This entry records a search among 11 crystals that contain calcium for a volume per atom of 23.0 Å³, within 0.6 Å³. I run optB88-vdW in VASP 6.6.1 for one candidate at a time. The mean atomic mass is already known for every candidate and is listed below.

```
candidate                  mean atomic mass (u)
CaZrO3 (cubic perovskite)                  35.9
Ca3PbO (Pm-3m)                             68.7
Ca2TeSe (P-6m2)                            71.7
CaB2C2 (I4/mcm)                            17.1
CaAlSiH (P3m1)                             24.0
CaBe2P2 (P-3m1)                            24.0
Ca3GaO (Pm-3m)                             41.2
Ca2ZnN2 (I4/mmm)                           34.7
CaMg3 (Fm-3m)                              28.2
CaPbB4C4 (I422)                            33.9
CaS (rock salt)                            36.1
```

In earlier results for crystals that contain calcium, the mean atomic mass and the volume per atom mostly rise together, with a higher mean atomic mass usually meaning a larger volume per atom. This guides my choice.

The first candidate is CaBe2P2, and its volume per atom comes out as 16.0 Å³. The value falls short, so the next candidate is Ca3GaO, with the higher mean atomic mass of 41.2 u. I get 21.6 Å³. To bring the value up I go to a higher mean atomic mass: Ca3PbO at 68.7 u gives 22.5 Å³. This is the crystal I was looking for.